### Search among crystals that contain erbium for a crystal with a prescribed maximum atomic spin moment

We sought which of 10 crystals that contain erbium has a maximum atomic spin moment of 2.683 μB, within 0.010 μB, calculating the maximum atomic spin moment one candidate at a time with PBEsol in the unnamed code. For each candidate, the table below gives the mean nearest-neighbour distance obtained in earlier calculations.

```
candidate   structure  mean nearest-neighbour distance (Å)
ErYCu2        Heusler                                2.955
ErVC2            R-3m                                2.176
CsErS4         P4/nbm                                2.453
ErBi2ClO4      P4/mmm                                2.376
ErRh3C          Pm-3m                                2.226
Er2Si2O7         C2/m                                1.743
ErZrC2           R-3m                                2.365
LiErSe2          R-3m                                2.791
ErGa3      Cu3Au type                                2.944
ErTlSe2          R-3m                                2.934
```

In earlier results for crystals that contain erbium, crystals with a larger mean nearest-neighbour distance mostly had a smaller maximum atomic spin moment, which guides the selection here.

Calculated first, LiErSe2 has a maximum atomic spin moment of 2.722 μB. The value lies above the target, and the next candidate, ErTlSe2, has a larger mean nearest-neighbour distance of 2.934 Å. It yields 2.688 μB. Since this lies within the tolerance, this crystal is the one that was looked for, and two runs were needed in all.